We have 14 films that contain aluminium to choose from. We want one with a surface energy of 1.145 J/m², give or take 0.060 J/m². Each candidate is calculated in turn with EAM in LAMMPS. First, the mean nearest-neighbour distance of every candidate. Earlier calculations give these values:

```
candidate        crystal structure    film  mean nearest-neighbour distance (Å)
Al3CoNi2(10-10)              P-3m1  14.0 Å                                2.430
AlCo(110)                CsCl type   4.0 Å                                2.445
AlCu4(10-11)                  R-3m   9.2 Å                                2.513
Al5Ag2(11-20)                 R-3m   7.2 Å                                2.783
AlNi(110)                CsCl type  12.2 Å                                2.442
Al7Ni(11-20)                 P-6m2   4.2 Å                                2.686
AlCoNi(11-20)                 P3m1   6.5 Å                                2.445
TiAl(110)                   P4/mmm  12.0 Å                                2.809
AlCoAgPt(110)                F-43m   6.4 Å                                2.540
Al5CoNi4(110)                 P4/m  18.3 Å                                2.440
TiAl2Cu(100)                  Imm2   6.8 Å                                2.706
TaAl(11-20)                   R-3m   8.8 Å                                2.753
TiAlCu2(110)                  P4mm  10.3 Å                                2.578
Al2Ni(100)                    C2/m  12.6 Å                                2.520
```

Earlier results for films that contain aluminium link the two properties the opposite way: a larger mean nearest-neighbour distance mostly comes with a lower surface energy. This holds for films that contain aluminium, and we use it to guide the choice.

We start with Al3CoNi2(10-10). The result is 2.575 J/m². That is too high. So next we pick a crystal with a larger mean nearest-neighbour distance: TaAl(11-20), at 2.753 Å. It gives 1.608 J/m². The result is too high. We move to a larger mean nearest-neighbour distance and take TiAl(110) (2.809 Å). It gives 1.177 J/m². That is close enough to 1.145 J/m². This crystal is the one we wanted.